Goal: the biaxial strain in the (001) plane that brings the electronic permittivity of KLaTi2O6 (P4/mmm) to 6.493, within 0.005. Each run is a calculation with PBEsol in VASP. The calculations can be set up at -2.4, -1.2, 0, +1.2 and +2.4 %, and at no other settings.

I start at 0 %, which gives 6.468.

Too low so far. Since a single run gives no direction, a second one follows at +2.4 %, with 6.523.

The straight line through the two latest points crosses the target at roughly +1.1 %. At +1.2 %, the nearest setting, the value is 6.495.

That is close enough to the target of 6.493, and the search stops after three runs.